## Tuning the volume per atom of TiAg (P4/nmm) by biaxial strain in the (110) plane

The target is a volume per atom of 16.662 Å³ for TiAg (P4/nmm), with a tolerance of 0.010 Å³. The biaxial strain in the (110) plane is varied between runs, each calculated with PBEsol in VASP. At settings other than -0.8, 0, +0.8 and +1.6 %, no runs could be done.

The first run, at 0 %, gives 16.572 Å³. The current result is too low, and stretching a crystal usually gives it more volume. This fixes the side on which the next setting is chosen. At +1.6 % the calculation gives 16.722 Å³. A straight line fitted through the two latest points meets the target near +0.96 %. The closest setting available, +0.8 %, yields 16.655 Å³. Since this value satisfies the tolerance, the search terminates after three runs.